The target is a mean nearest-neighbour distance of 2.26 Å for NiSi2 (fluorite), within 0.01 Å. I varied the pressure and calculated each setting with PET-MAD-S 1.6 in UPET. I can only run it at 0, 4, 8, 12 and 16 GPa.

I started at 0 GPa. That gives 2.33 Å. Right now the value is too high. Since pressure usually brings the atoms closer together, I moved to 8 GPa. The value there is 2.29 Å. The change went the right way but fell short. Going on to 12 GPa gives 2.28 Å. A linear estimate through the last two runs points to about 20.0 GPa. 16 GPa is the nearest setting available, and it gives 2.26 Å. That is within the tolerance, so the search stops here.